# Films that contain silver with a chosen electron affinity

Among 10 films that contain silver, one is wanted with an electron affinity of 5.1 eV, give or take 0.1 eV. The electron affinity comes from PBEsol calculations in the unnamed code, run for one candidate at a time.

Earlier calculations already give the band gap for every candidate, as listed here.

| candidate | crystal structure | film | band gap (eV) |
|---|---|---|---|
| ZnGaAgSe3(010) | Cm | 8.0 Å | 1.5 |
| Na2Ag3Cl5(010) | C2/m | 3.9 Å | 2.7 |
| AgGaS2(110) | I-42d | 14.0 Å | 1.5 |
| Ag2SeO4(001) | Fddd | 15.7 Å | 0.4 |
| Ag2HgSiTe4(100) | I-42m | 15.7 Å | 0.7 |
| Li3Ag2Br5(001) | – | 14 Å, Ag at the surface | 1.0 |
| AlAgO2(10-10) | P6_3/mmc | 10.0 Å | 1.2 |
| AgIO4(001) | I4_1/a | 5.8 Å | 0.2 |
| GaInAg2Se4(100) | I-4 | 9.0 Å | 0.6 |
| In2Ag3BiO6(010) | C2/m | 15.3 Å | 1.5 |

For films that contain silver, earlier results point to a simple pattern: the band gap and the electron affinity tend to move in opposite directions. A larger band gap mostly means a smaller electron affinity, and the choice follows from that.

The search starts with AlAgO2(10-10), which gives 4.1 eV.

Too low. Moving to a smaller band gap, the next choice is Ag2SeO4(001) (0.4 eV), which yields 5.8 eV.

Drawing a straight line through the two latest results, the target should lie near a band gap of 0.7 eV. The closest remaining candidate is Ag2HgSiTe4(100) (0.7 eV), which yields 4.7 eV.

A straight line through the last two results puts the target at a band gap of about 0.6 eV. Of the candidates left, GaInAg2Se4(100) comes nearest, at 0.6 eV, and gives 5.0 eV.

This is the crystal that was being looked for, so the search ends here.